A crystal with a chosen band gap among crystals of space group R-3

The question is which of 10 crystals of space group R-3 reaches a band gap of 2.602 eV, within 0.100 eV. Each candidate is calculated in turn, with PBE in VASP. The candidates and their formation energy, as known from earlier calculations, are as follows.

| candidate | formation energy (eV/atom) |
|---|---|
| LiAsO3 | -1.582 |
| ZnSiCl6 | -0.915 |
| CaPdBr6 | -0.920 |
| La2HfPbO6 | -2.957 |
| Ti3SnO8 | -2.500 |
| Ta3Ni4 | -0.187 |
| Na2TaNbO6 | -2.600 |
| La4Ti3O12 | -3.363 |
| ScNbS3 | -1.423 |
| KV2SbO8 | -2.079 |

The choice uses a trend seen before in crystals of space group R-3. Crystals of this kind with a higher formation energy mostly have a smaller band gap.

Ti3SnO8 is calculated first. The band gap is 1.598 eV. Too low. So the next candidate has a lower formation energy. This is La4Ti3O12, at -3.363 eV/atom. Result: 2.980 eV. A straight line through the last two results puts the target at a formation energy of about -3.127 eV/atom. Of the candidates left, La2HfPbO6 comes nearest with -2.957 eV/atom, and it gives 2.571 eV. This crystal is the one sought. The search ends.